The exercise asked at which strain along [0001] under uniaxial stress the minimum direct gap of Ga2CS (R3m) reached 2.11 eV, within 0.01 eV. Calculations with HSE06@PBE in GPAW were used to answer it. Before these calculations, the crystal structures had been relaxed with PBEsol. The available settings were -2, -1, 0, +1 and +2 %, and no calculations were made between or beyond them.

A first run was made at 0 %. It gave 2.06 eV. The value was too low. Since one run could not tell us the direction, we tried +2 % next and obtained 1.98 eV.

According to a straight line through the two latest points, the target lay near -1.2 %. A run at -1 %, as close to this as possible, gave 2.11 eV. With the result inside the tolerance around the target of 2.11 eV, the search finished after three runs.